The search described below seeks the pressure at which PbTiO3 (cubic perovskite) has a volume per atom of 12.03 Å³, within 0.03 Å³, with every run done with CHGNet 0.3.0 in the chgnet package. Runs are available at 0, 2.5, 5 and 7.5 GPa and at no other settings, which means the setting in question can only be one of these.

At 0 GPa, the first value obtained is 12.56 Å³. It is known that pressure lowers the volume per atom. With the current value too high, this pointed the search toward 2.5 GPa, and the run there gave 12.35 Å³. The change went the right way but fell short, and a run further along, at 7.5 GPa, yields 12.04 Å³. The result is within the tolerance of the target, which concludes the search.